# Finding the share of Ag replaced by Li that gives Ag2CO3 (P2_1/m) a chosen band gap

The question here is at which share of Ag replaced by Li the band gap of Ag2CO3 (P2_1/m) reaches 2.386 eV, to within 0.200 eV. We answer it with HSE06@PBE calculations in GPAW. Structures were not relaxed in these runs but taken from a prior relaxation with PBEsol. We can run calculations at 0, 25, 50, 75 and 100 % and at no other settings.

The first run, at 100 %, gives 7.070 eV. The first setting tried sits at the edge of the range, and the result was too high. Only settings on one side are left to try. 50 % comes next and yields 3.419 eV. A straight line through the last two runs reaches the target at about 36 %. The nearest available setting is 25 %, which gives 2.302 eV. The result lies within the tolerance, which ends the search after three runs.